The target is a lattice parameter a of 2.9762 Å for TiWN2 (R-3m), with a tolerance of 0.0008 Å. The pressure is varied, and each setting is calculated with r2SCAN+rVV10 in VASP 6.6.1. Only the values 0, 1.5, 3 and 6 GPa can be sampled in the calculations.

The starting point is 0 GPa. It gives 2.9850 Å.

The value so far is too high. We know that pressure usually shortens the lattice parameters. The next run therefore used 3 GPa. It gave 2.9764 Å. The value is within the tolerance. No further runs are needed. The search took two runs.